At which biaxial strain in the (001) plane does the electronic permittivity of SbSBr (Pnma) come to 8.526, within 0.010? Calculations with PBE+D3(BJ), run in VASP, are used to answer this. Only the settings 0, +0.75, +1.5 and +2.25 % can be used for runs.

The search begins at +1.5 %, which gives 8.617. This lies above the target. For a second point, the run at +2.25 % gives 8.532. This result lies within the tolerance, so no further runs are needed. Total: two runs.